### Locating the strain along [1-100] under uniaxial stress at which MnCoRh6 (P-6m2) attains a given mean nearest-neighbour distance

A series of PBE calculations in VASP 6.6.1 was undertaken to establish the strain along [1-100] under uniaxial stress at which the mean nearest-neighbour distance of MnCoRh6 (P-6m2) lies within 0.001 Å of 2.638 Å. The runs are restricted to -3.6, -2.4, -1.2 and 0 %, and no other settings are available.

The initial run was made at 0 % and produced 2.648 Å. The value obtained so far is too high. Since stretching a crystal usually moves its atoms apart, the next run was made at -1.2 %, which gives 2.647 Å.

The last step went in the right direction but not far enough, so the next run was made further on, at -2.4 %. It gave 2.638 Å. This lies within the tolerance of the target, and the search is concluded after three runs.

A summary of every run described above follows, listed in the order in which the runs were completed.

| strain (%) | mean nearest-neighbour distance (Å) |
|---|---|
| 0 | 2.648 |
| -1.2 | 2.647 |
| -2.4 | 2.638 |